Among 11 crystals that contain gallium, which reaches a formation energy of -0.9292 eV/atom to within 0.0600 eV/atom? SIESTA 5.4.2 calculations with WC, one candidate at a time, will tell. The candidates and their known mean atomic mass:

```
candidate,mean atomic mass (u)
Al4GaAsP4 (R3m),37.6
Ga6Sb5As (Cm),91.8
Ga5InSb3As3 (Cm),87.8
Al2Ga3InP6 (P3m1),47.0
Sc2AlGaO6 (Cm),28.3
AlGa2InAs2N2 (P3m1),57.4
ScGaInBN4 (P2/m),37.0
Li3AlGa2S5O (Cm),30.3
Ga3InSb4 (P-43m),101.4
Ga2InSbAs2 (P3m1),87.6
Y3GaN4 (R-3m),49.1
```

The mean atomic mass serves as a guide here, since earlier results for crystals that contain gallium show that a higher mean atomic mass mostly comes with a higher formation energy. We start with Al4GaAsP4 and obtain -0.5271 eV/atom. Above the target. Next is Sc2AlGaO6, whose mean atomic mass is lower at 28.3 u, with a result of -3.0867 eV/atom. A straight line through the last two results puts the target at a mean atomic mass of about 36.1 u. Nearest among the rest is ScGaInBN4 (37.0 u), which gives -0.6885 eV/atom. From the last two results, a linear estimate puts the target near a mean atomic mass of 36.1 u. The next candidate is therefore Li3AlGa2S5O, with 30.3 u. It gives -1.2514 eV/atom. The search stops here. To reach the target of -0.9292 eV/atom, the crystal should have a mean atomic mass between 30.3 u and 37.0 u. No untried candidate lies in this window. The nearest value came from ScGaInBN4: -0.6885 eV/atom.